Finding the wanted Young's modulus among crystals of space group P4mm that contain phosphorus

Which of 12 crystals of space group P4mm that contain phosphorus has a Young's modulus of 142.2 GPa, to within 4.0 GPa? I answer it with PET-OMat-S in UPET, one candidate after another. From earlier calculations, the candidates have the following values of volume per atom.

| candidate | volume per atom (Å³) |
|---|---|
| Ba2Pd4Ge3P | 21.18 |
| Na2Re2AsP | 19.03 |
| Hf2Ge2PI | 20.08 |
| Co2Cu2AsP | 12.30 |
| Ru4BiP | 16.33 |
| BaPd2AsP | 21.96 |
| Sr2SnSbP2 | 29.27 |
| Li4Mn4As3P | 14.58 |
| Ru4AsP | 14.34 |
| Ru4SbP | 15.53 |
| Ba2Pd4Sb3P | 24.99 |
| Ba2Pd4Bi3P | 26.29 |

The choice follows a trend from earlier results for crystals of space group P4mm that contain phosphorus: a larger volume per atom mostly comes with a lower Young's modulus. I start with Ru4BiP, which gives 101.4 GPa. The result falls short, so a crystal with a smaller volume per atom comes next. For Ru4AsP (14.34 Å³) I get 213.7 GPa. A straight line through the last two results puts the target at a volume per atom of about 15.61 Å³. Of the crystals left, Ru4SbP comes nearest (15.53 Å³), and it gives 159.7 GPa. I have no untried candidate left in the range that matters. The data and the search rule put the volume per atom of the wanted crystal between 15.53 Å³ and 16.33 Å³, yet every remaining crystal lies outside that window. Ru4SbP comes closest with 159.7 GPa.